## Crystals of space group P6/mmm: locating a crystal with a chosen maximum zone-centre phonon frequency without LO shift

Target: a maximum zone-centre phonon frequency without LO shift of 128.6 cm⁻¹, within 30.0 cm⁻¹. Candidates: 15 crystals of space group P6/mmm. Method: MACE-MPA-0 in MACE, one candidate per run.

Earlier calculations give the mean nearest-neighbour distance of each candidate:

| candidate | mean nearest-neighbour distance (Å) |
|---|---|
| YIr5 | 2.7178 |
| HfP2 | 2.5837 |
| YSi2 | 2.6070 |
| In2Ni3Ag | 2.6363 |
| KFe2Hg9 | 2.9134 |
| LuRu5 | 2.6662 |
| MgB2 | 2.0031 |
| BaHfIr6Si4 | 2.5573 |
| LaIr3Ge2 | 2.6562 |
| BaPb5 | 3.3405 |
| Cs2Zn3N2O | 2.4449 |
| Cs2Zn3SeN2 | 2.4590 |
| NbB2 | 2.0250 |
| ScZn5 | 2.6336 |
| Ag2Pb | 2.9712 |

The choice follows a trend from earlier results for crystals of space group P6/mmm: where the mean nearest-neighbour distance is larger, the maximum zone-centre phonon frequency without LO shift is mostly lower. A first calculation, for LuRu5, gives 263.7 cm⁻¹. Too high, so a crystal with a larger mean nearest-neighbour distance is tried: KFe2Hg9, at 2.9134 Å, which gives 188.1 cm⁻¹. The last two results suggest, by a linear estimate, a mean nearest-neighbour distance of about 3.1080 Å. Ag2Pb is closest among those left, at 2.9712 Å. It yields 121.6 cm⁻¹. Ag2Pb yields 121.6 cm⁻¹, which meets the target. The search ends here.